Finding the right volume per atom for a chosen pressure in C (diamond)

The goal is a pressure of -10.5 GPa for C (diamond), give or take 0.7 GPa. The question is what volume per atom gets there. We use r2SCAN calculations in the unnamed plane-wave code to find out. Runs were possible at a fixed set of settings only. These were 5.415, 5.416, 5.466, 5.472, 5.522, 5.536, 5.538, 5.641, 5.643, 5.666, 5.694, 5.695, 5.785, 5.81, 5.866 and 5.98 Å³.

We start at 5.643 Å³. The result is -0.2 GPa.

It is known that a smaller volume means a higher pressure. With the value too high, the search turns to 5.694 Å³. The result there is -4.1 GPa.

A linear estimate from the last two results points to about 5.778 Å³. We run the closest setting, 5.785 Å³, and get -10.9 GPa.

This is close enough to the target of -10.5 GPa. The search stops after three runs.